Screening crystals of space group Pn-3m by density

Of 12 crystals of space group Pn-3m, I want the one whose density is 3.948 g/cm³, within 0.200 g/cm³. Calculations with PBE in the unnamed code are done for one candidate at a time. The candidates and their known mean atomic masses are:

| candidate | mean atomic mass (u) |
|---|---|
| GaC2 | 31.25 |
| Ta2Tl | 188.76 |
| Cd3TeO2 | 82.80 |
| Ba2O | 96.89 |
| MoSb2 | 113.16 |
| Si2N | 23.39 |
| Sn2F | 85.47 |
| Au2W | 192.59 |
| Fe2Sb | 77.82 |
| B2Te | 49.74 |
| CO2 | 14.67 |
| BeS2 | 24.38 |

The choice is guided by earlier results for crystals of space group Pn-3m. In these, crystals with a higher mean atomic mass mostly also have a higher density. I start with BeS2, which gives 2.362 g/cm³. Below target. The next choice is Fe2Sb, with a higher mean atomic mass of 77.82 u, giving 3.969 g/cm³. That matches the target of 3.948 g/cm³, and the search stops after two runs.